Goal: a longitudinal speed of sound of 4.6 km/s, within 0.2 km/s, among 11 crystals of four elements. Candidates are calculated singly with MACE-MPA-0 in MACE.

Earlier calculations give the mean nearest-neighbour distance of each candidate:

| candidate | structure | mean nearest-neighbour distance (Å) |
|---|---|---|
| BaPbSO6 | F-43m | 1.9145 |
| Mg4HfSnO8 | P2/m | 2.0584 |
| Li2TaAsO6 | P4/m | 1.9766 |
| Tl3AsSeS2 | Cm | 2.6424 |
| ZrTaPC | P4/mmm | 2.4364 |
| PtIrWMo | Pmm2 | 2.7401 |
| V4GaNi4Si3 | P-43m | 2.3694 |
| TaW2CN2 | Amm2 | 2.1819 |
| Cs2AlAuI6 | P4/mmm | 3.0920 |
| CoPd2PtSi4 | Pm | 2.3722 |
| Ta2NbSiC2 | P-3m1 | 2.2846 |

Among crystals of four elements, a larger mean nearest-neighbour distance mostly goes with a lower longitudinal speed of sound, as earlier results show. The search uses this to pick candidates.

For the first candidate, Li2TaAsO6, the result is 7.2 km/s. The result is too high. With a larger mean nearest-neighbour distance of 2.4364 Å, ZrTaPC is next and gives 5.8 km/s. A straight line through the last two points reaches the target at a mean nearest-neighbour distance near 2.8305 Å. Closest among the rest is PtIrWMo, with 2.7401 Å, giving 5.4 km/s. The value exceeds the target. A crystal with a larger mean nearest-neighbour distance is next, Cs2AlAuI6 with 3.0920 Å, and it gives 2.4 km/s. Outcome of the search: no crystal found. The guiding rule, applied to the data collected, narrows the mean nearest-neighbour distance of the wanted crystal to the range from 2.7401 Å to 3.0920 Å. No candidate left untried has a mean nearest-neighbour distance inside it. Closest so far: PtIrWMo, at 5.4 km/s.